Which of 10 crystals that contain boron has a minimum direct gap of 3.369 eV, within 0.100 eV? The minimum direct gap is calculated with optB88-vdW in SIESTA 5.4.2, one candidate at a time.

The following table shows the volume per atom of each candidate. These values come from earlier calculations.

```
candidate    structure  volume per atom (Å³)
Ga3InB2N6         P3m1                 10.59
InBSbP             R3m                 22.78
BP         zinc blende                 12.15
BAs        zinc blende                 14.38
InBN2              R3m                 10.93
AlB2N3            Fmm2                 10.11
BN         zinc blende                  6.04
B7Sb3P4            R3m                 14.97
B2PN             P-4m2                  8.95
GaB2As3           P3m1                 17.46
```

Past calculations on crystals that contain boron point to a trend. A larger volume per atom mostly comes with a smaller minimum direct gap. This guides the choice of candidates. The search opens with GaB2As3. Its minimum direct gap is 0.551 eV. That is too low, so the next candidate should have a smaller volume per atom. The choice is BP, whose volume per atom is 12.15 Å³. It gives 3.486 eV. That is too high, so the next candidate should have a larger volume per atom. The choice is BAs, whose volume per atom is 14.38 Å³. It gives 3.358 eV. It lies within the tolerance, so this is the crystal that was sought. The search took three runs.